# Zr2HfN3 (Immm): the biaxial strain in the (100) plane required for a prescribed volume per atom

For Zr2HfN3 (Immm), we searched for the biaxial strain in the (100) plane yielding a volume per atom of 11.972 Å³ within 0.020 Å³, with each run calculated at the PET-OMat-S level in UPET 0.3.1. Runs can be carried out only at -1, 0, +1 and +2 %, with no intermediate settings.

The search starts at -1 % with a result of 11.832 Å³. It is known that stretching a crystal usually gives it more volume. As the value reached so far is too low, the search moves to the side this points to, where +1 % gives 12.126 Å³. A straight line through the last two runs reaches the target at about 0.0 %. The nearest available setting is 0 %, which gives 11.978 Å³. This value is within the tolerance, so the search ends after three runs.